### Selection among phosphorus-doped crystals by change in volume per atom

The aim is to identify, among 13 phosphorus-doped crystals, a crystal whose change in volume per atom is -1.1 % within 0.2 %. Candidates are calculated sequentially with SevenNet-0+D3(BJ), using SevenNet 0.13.0.

The distance to the site's neighbours of each candidate is known from earlier calculations and is listed below.

| candidate | crystal structure | defect | mean distance to neighbours (Å) |
|---|---|---|---|
| Ga8Se5S3 | P3m1 | P-doped, cell of 48 atoms | 2.361 |
| LiNbO2 | P6_3/mmc | P-doped, cell of 32 atoms | 2.279 |
| Li2MnO3 | C2/m | P-doped, cell of 36 atoms | 2.263 |
| ZrSiTe | P4/nmm | P-doped, cell of 48 atoms | 2.607 |
| MgS | rock salt | P-doped, cell of 54 atoms | 2.557 |
| Si7SnC8 | Cm | P-doped, cell of 32 atoms | 2.199 |
| MoTeSe | P6_3mc | P-doped, cell of 24 atoms | 2.423 |
| As2Te3 | R-3m | P-doped, cell of 35 atoms | 2.673 |
| HfS2 | CdI2 type | P-doped, cell of 27 atoms | 2.557 |
| GaS | P6_3/mmc | P-doped, cell of 32 atoms | 2.351 |
| ZnCdTeSe | P3m1 | P-doped, cell of 36 atoms | 2.366 |
| Sb4Se3S3 | Pm | P-doped, cell of 40 atoms | 2.625 |
| Mg6ZnCdO8 | P4/mmm | P-doped, cell of 32 atoms | 2.526 |

Among phosphorus-doped crystals, a larger distance to the site's neighbours has in earlier results mostly gone with a smaller change in volume per atom, and the choice is made accordingly. The first calculation, for P-doped Ga8Se5S3, gives 0.0 %. Since the value exceeds the target, the search moves to a larger distance to the site's neighbours and takes P-doped MoTeSe (2.423 Å). Its result is -1.2 %. This lies within the tolerance, which identifies this crystal as the one sought.